We are looking among 9 crystals of space group Pbam that contain boron for one with a formation energy of -0.38 eV/atom, give or take 0.02 eV/atom. Each candidate is calculated separately with PBE+U in VASP.

For each candidate, the volume per atom is already known from earlier calculations, as listed here.

```
candidate  volume per atom (Å³)
GdCrB3C                     9.6
GdFeB4                      9.7
GdWB4                      10.8
GdTiB3C                    10.3
Eu4BC4                     21.5
Gd4B2C3                    18.2
Gd2Dy2B5                   18.7
Eu2CoB10                   10.4
Gd2NiB10                    9.9
```

Earlier results for crystals of space group Pbam that contain boron show that those with a larger volume per atom mostly have a higher formation energy. We use this to choose the next candidate.

We start with GdTiB3C: -0.50 eV/atom. Too low, which points to a larger volume per atom. Eu2CoB10, at 10.4 Å³, gives -0.39 eV/atom. The search stops with this crystal, since it is the one we were looking for.